Goal: among 10 films that contain zinc, find one with an ionisation energy of 4.8 eV within 0.1 eV. Each candidate is calculated in turn with vdW-DF-cx using SIESTA 5.4.2. Before the calculations, each structure was relaxed with PBE. Earlier calculations give the band gap of each candidate:

| candidate | crystal structure | film | band gap (eV) |
|---|---|---|---|
| Mg4ZnS5(100) | C2/m | 10.6 Å | 1.28 |
| Ca2Zn3CdSb4(10-11) | – | 14 Å, Cd at the surface | 0.52 |
| Ca2Zn3SnSb4(10-11) | – | 14 Å, Sn at the surface | 0.48 |
| ZnSiN2(11-20) | R3m | 6.1 Å | 1.47 |
| MgZn2Te3(11-20) | P3m1 | 6.7 Å | 2.18 |
| CaZn2Sb2(10-11) | – | 14 Å, Zn at the surface | 0.45 |
| MgZn4CdO6(010) | Cm | 5.0 Å | 1.95 |
| Ca2MgZn3Sb4(10-11) | – | 14 Å, Mg at the surface | 0.56 |
| Zn2CdHgS4(11-20) | P3m1 | 8.0 Å | 1.89 |
| ZnBe3Te2S2(11-20) | R3m | 5.8 Å | 1.44 |

Among films that contain zinc, earlier results show that a larger band gap mostly goes with a higher ionisation energy, and the choice follows this. First up: Zn2CdHgS4(11-20), with an ionisation energy of 5.8 eV. Since the result exceeds the target, ZnBe3Te2S2(11-20) follows, with a smaller band gap of 1.44 eV, and yields 5.7 eV. Too high. Turning to a smaller band gap, the next candidate is Ca2Zn3CdSb4(10-11) (0.52 eV), which gives 3.9 eV. Too low. Turning to a larger band gap, the next candidate is Mg4ZnS5(100) (1.28 eV), which gives 4.8 eV. Target reached: Mg4ZnS5(100) gives 4.8 eV, close enough to 4.8 eV, after four runs in all.